Our goal is a volume per atom of 12.7 Å³ for HfCoNiSi2 (I-4m2), within 0.1 Å³, and the setting we can change is the biaxial strain in the (001) plane. We find it by running PBEsol calculations in VASP. It helps to know from the start that runs are possible only at -2.4, -1.6, -0.8 and 0 % and at no setting in between.

The first run, at 0 %, gives 13.1 Å³. The value so far is too high. We know that stretching a crystal usually gives it more volume, so the next setting should lie on the side this points to. We try -1.6 %, which gives 12.9 Å³. The value moved toward the target without reaching it. The next run goes further, to -2.4 %, and gives 12.7 Å³. That result lies within the tolerance, and we can stop here. The search took three runs.